Finding a given shear modulus among crystals of four elements

The task is to find, among 12 crystals of four elements, one with a shear modulus of 16 GPa, within 2 GPa. Candidates are calculated one by one with MACE-MPA-0 in MACE. The table lists the mean nearest-neighbour distance of each candidate from earlier calculations.

| candidate | mean nearest-neighbour distance (Å) |
|---|---|
| Ga3In3As5P (Cm) | 2.52 |
| Ca2Mg4Bi3As (Cm) | 2.90 |
| Mg3Zn4CdO8 (P3m1) | 2.00 |
| YAlSi2O7 (C2) | 1.71 |
| Mg2Mn3AlSe8 (R-3m) | 2.58 |
| In4Au4Sn3Sb (Pm) | 2.90 |
| TaSi8SnC10 (Pm) | 1.92 |
| HfCoNi2Si4 (Pm) | 2.34 |
| Zn3CdSe2S2 (R3m) | 2.42 |
| YBi2ClO4 (P4/mmm) | 2.42 |
| Sr2YInSe5 (Cmc2_1) | 2.80 |
| Th2SiGeO8 (I-4m2) | 1.83 |

The choice is guided by earlier results. For crystals of four elements, a larger mean nearest-neighbour distance mostly means a lower shear modulus.

We start with Zn3CdSe2S2, which gives 24 GPa. This is too high. The next candidate should have a larger mean nearest-neighbour distance. Ga3In3As5P, at 2.52 Å, gives 25 GPa. With Ga3In3As5P, the value went the wrong way. The mean nearest-neighbour distance alone does not decide the outcome. We go on. Since the result is too high, the next choice is Mg2Mn3AlSe8, with a larger mean nearest-neighbour distance of 2.58 Å. The calculation gives 17 GPa. This is within the tolerance. The search is complete.